I wanted to find the biaxial strain in the (110) plane at which SrS (rock salt) had a minimum direct gap of 3.07 eV, to within 0.01 eV, and ran PBE+D3 calculations in CP2K to find it. Only the settings 0, +1.2, +2.4 and +3.6 % were available for runs, so I could not check anything in between.

The first run, at +2.4 %, gave 3.24 eV.

The value was above the target, but a single run gave no direction, so I tried +3.6 % as well. That gave 3.07 eV.

That matched the target of 3.07 eV within the tolerance, so I stopped.